### Selection of a crystal with a given ionisation energy from films that contain tin

The question is which of 10 films that contain tin has an ionisation energy of 4.96 eV, within 0.05 eV. The ionisation energy is calculated for one candidate at a time with PBE in GPAW.

The band gap of each candidate, known from earlier calculations, is listed in the table below.

```
candidate         crystal structure             film  band gap (eV)
Sn2PbS3(10-10)                P-3m1           14.5 Å          0.740
SnGeSiC(11-20)                  R3m            7.5 Å          0.187
MgSnPb4S6(110)                 P2/m           10.8 Å          0.668
CdSnTe2(11-20)                 R-3m            8.9 Å          0.364
Ge3Sn2(100)                    C2/m  6.2 Å, H-capped          1.101
GeSn(010)                    P2_1/m  4.4 Å, H-capped          1.424
SnPb2SeS2(11-20)               P3m1            6.4 Å          0.561
Cd2SnO4(010)                   Pbam            5.1 Å          0.909
Mg6SiGeSn(100)                 Imm2            9.2 Å          0.405
GeSnO4(100)                 P-42_1m            9.3 Å          1.509
```

The candidates were chosen with the help of a trend seen in earlier results for films that contain tin: where the band gap is larger, the ionisation energy is mostly higher as well.

The search is started with Ge3Sn2(100). Its ionisation energy is found to be 4.80 eV. Too low a value is found, so the search moves to a larger band gap. For GeSn(010), with 1.424 eV, 4.93 eV is obtained. Since the result lies within the tolerance of the target, the search among the crystals is ended here, after two runs.